**Finding a target electron affinity among films with (110) faces that contain antimony**

We search 11 films with (110) faces that contain antimony for an electron affinity of 4.100 eV, within 0.020 eV. Each candidate is calculated in turn with r2SCAN in VASP 6.6.1. A separate relaxation with PBE gave the crystal structures used here. For each candidate, the band gap is known from earlier work. The table collects these results.

| candidate | crystal structure | film | band gap (eV) |
|---|---|---|---|
| ZnSnSb2(110) | I-42d | 9.0 Å | 0.247 |
| In2SbAs(110) | – | 9 Å, As at the surface | 0.797 |
| B2SbP(110) | – | 8 Å, P at the surface | 0.307 |
| Ge6Sb2N4O3(110) | – | 9 Å, Sb at the surface | 0.524 |
| Ga5Sb2As3(110) | – | 10 Å, Sb at the surface | 0.608 |
| AlSb(110) | zinc blende | 6.6 Å | 0.212 |
| BSb(110) | – | 8 Å, Sb at the surface | 0.426 |
| InSb(110) | zinc blende | 18.8 Å | 0.513 |
| GaSb(110) | zinc blende | 13.2 Å | 0.612 |
| Ba2AgSb(110) | Heusler | 14.8 Å | 0.448 |
| Al3SbAs2(110) | – | 12 Å, Sb at the surface | 0.769 |

Among films with (110) faces that contain antimony, earlier results link a larger band gap to a smaller electron affinity in most cases. This guides the search.

We start with B2SbP(110). The calculated electron affinity is 4.699 eV. The value exceeds the target. A larger band gap is called for. InSb(110) has 0.513 eV and gives 4.209 eV. A straight line through the last two results puts the target at a band gap of about 0.559 eV. Of the crystals left, Ge6Sb2N4O3(110) comes nearest, with 0.524 eV. It gives 4.516 eV. The result for Ge6Sb2N4O3(110) moved away from the target. This goes against the rule of thumb. So the band gap is not all that counts. The search goes on. Since the result is too high, GaSb(110) comes next. Its band gap of 0.612 eV is larger. The calculation gives 4.091 eV. This meets the target of 4.100 eV, so the search ends here.